This search goes through 8 crystals that contain tantalum to find one with a density of states near the Fermi level of 0.742 states/eV per atom, within 0.020 states/eV per atom. The density of states near the Fermi level is calculated with rVV10 in Quantum ESPRESSO 7.5, one candidate at a time. One detail to keep in mind is that the crystal structures were relaxed with r2SCAN before these calculations were made. As a starting point, the known mean atomic mass of every candidate is listed in the table below.

<table>
<tr><th>candidate</th><th>structure</th><th>mean atomic mass (u)</th></tr>
<tr><td>TaRu2</td><td>P6_422</td><td>127.7</td></tr>
<tr><td>TaIr2</td><td>P6_422</td><td>188.5</td></tr>
<tr><td>Ta2CS</td><td>P6_3/mmc</td><td>101.5</td></tr>
<tr><td>TiTaSi2C4</td><td>P3m1</td><td>41.6</td></tr>
<tr><td>ZrHfTaSi</td><td>Pm</td><td>119.7</td></tr>
<tr><td>TaWSi2</td><td>R-3m</td><td>105.2</td></tr>
<tr><td>TaWSi2C4</td><td>P3m1</td><td>58.6</td></tr>
<tr><td>TaMoSi2</td><td>R-3m</td><td>83.3</td></tr>
</table>

Since earlier results for crystals that contain tantalum show that a higher mean atomic mass mostly comes with a higher density of states near the Fermi level, the mean atomic mass gives us a hint about where to look.

First on the list is ZrHfTaSi, which gives a density of states near the Fermi level of 0.911 states/eV per atom. Because the result is too high, we choose Ta2CS, whose mean atomic mass of 101.5 u is lower. Its result is 0.403 states/eV per atom. From the last two results, a linear estimate points to a mean atomic mass of roughly 113.6 u. We try TaWSi2, whose mean atomic mass of 105.2 u is nearest, and obtain 0.735 states/eV per atom. Here we have found the crystal we wanted, after three runs.